# Looking through films that contain aluminium for the electron affinity we are after

The search runs over 11 films that contain aluminium. The target electron affinity is 3.65 eV, within 0.03 eV. One candidate at a time gets an HSE06 calculation in VASP 6.6.1. Before these calculations, the crystal structures had been relaxed. The method for that was LDA.

From earlier calculations, we already know the band gap of each candidate. Here they are.

```
candidate         crystal structure    film  band gap (eV)
AlAs(10-10)                wurtzite  13.8 Å            2.1
AlGaPN(11-20)                  P3m1   8.6 Å            2.1
Al5InSb6(10-10)                P31m  19.6 Å            1.4
GaAlAs2(11-20)                  R3m   4.0 Å            2.4
AlBAs2(11-20)                   R3m   5.5 Å            1.1
Al2PN(11-20)                   P3m1   6.9 Å            2.5
Al3GaAsP3(11-20)                R3m   7.8 Å            2.0
Al3BAs4(11-20)                  R3m   9.6 Å            1.2
YScAlN3(11-20)                 P3m1   9.5 Å            2.0
Al2BiAs(11-20)                  R3m   8.4 Å            1.2
AlP(110)                zinc blende   3.8 Å            3.1
```

Earlier results for films that contain aluminium show a trend. Those with a larger band gap mostly have a smaller electron affinity. We use this to guide the choice. We start with Al2BiAs(11-20). The result is 3.79 eV. The result is too high, so the next band gap should be larger. Al5InSb6(10-10) has 1.4 eV. It gives 3.72 eV. That is too high. So we want a crystal whose band gap is larger. We take Al3GaAsP3(11-20), with a band gap of 2.0 eV. It gives 4.05 eV. The rule of thumb fails for Al3GaAsP3(11-20). Its result is further from the target. The band gap is only part of the picture. Since the value is too high, the search moves to a larger band gap and takes GaAlAs2(11-20) (2.4 eV), which yields 3.45 eV. Too low. We move to AlAs(10-10), whose band gap is smaller at 2.1 eV. That gives 3.63 eV. That is close enough to the target. This crystal is the one, and it took five runs to find.